**Finding the share of Pt replaced by Au that gives VPt3 (I4/mmm) a target lattice parameter a**

Here the goal is a lattice parameter a of 3.8500 Å for VPt3 (I4/mmm), to within 0.0020 Å, by adjusting the share of Pt replaced by Au. I did the calculations with PBEsol in the unnamed plane-wave code. My runs are limited to 0, 3.7, 6.67 and 16.67 %, with nothing in between.

My first run was at 16.67 %, which gives 3.8553 Å. With the first run placed at one end of the range of settings and its result too high, all remaining candidates lie on a single side. Among them, 3.7 % comes next, and it gives 3.8435 Å.

Linearly, the last two runs point to about 10.8 %. I used 6.67 %, the nearest available setting, which comes out at 3.8459 Å. The target of 3.8500 Å lies between the results for 6.67 % and 16.67 %, which are neighbouring settings, but neither result is within the tolerance. The closer one is 6.67 %, with 3.8459 Å. A straight line between the two results reaches the target at about 11.0 %.